We search 12 crystals of three elements for one with a formation energy of -1.384 eV/atom, give or take 0.100 eV/atom, running PBEsol in CP2K for one candidate at a time.

For each candidate, the mean nearest-neighbour distance is already known from earlier calculations. The table collects these values.

| candidate | structure | mean nearest-neighbour distance (Å) |
|---|---|---|
| Ti2WN3 | I4/mmm | 2.097 |
| ZnAuAs | half-Heusler | 2.655 |
| Na3NbO8 | I-42m | 1.767 |
| Re2MoO9 | Cmmm | 1.866 |
| YAuO2 | P6_3/mmc | 2.075 |
| MgCO3 | R-3c | 1.458 |
| Si8Ge7C | F-43m | 2.274 |
| LiAlO2 | R-3m | 1.969 |
| LaCdGe | P-6m2 | 2.866 |
| VWO5 | I4mm | 1.817 |
| Mg2ZnP2 | I4/mmm | 2.403 |
| NbWMo2 | F-43m | 2.752 |

Within crystals of three elements, earlier results show that a larger mean nearest-neighbour distance mostly means a higher formation energy. The search relies on this rule for these crystals only.

We begin the search at Mg2ZnP2, which yields -0.269 eV/atom. That is too high, so we move to a crystal with a smaller mean nearest-neighbour distance: LiAlO2, at 1.969 Å. It gives -2.796 eV/atom. From the last two results, a straight line places the target at a mean nearest-neighbour distance of about 2.212 Å. Si8Ge7C, with 2.274 Å, lies closest and yields 0.181 eV/atom. The linear estimate from the last two results points to a mean nearest-neighbour distance near 2.114 Å. The closest remaining candidate is Ti2WN3, at 2.097 Å. Result: -1.398 eV/atom. The result meets the target of -1.384 eV/atom, so this crystal is the answer.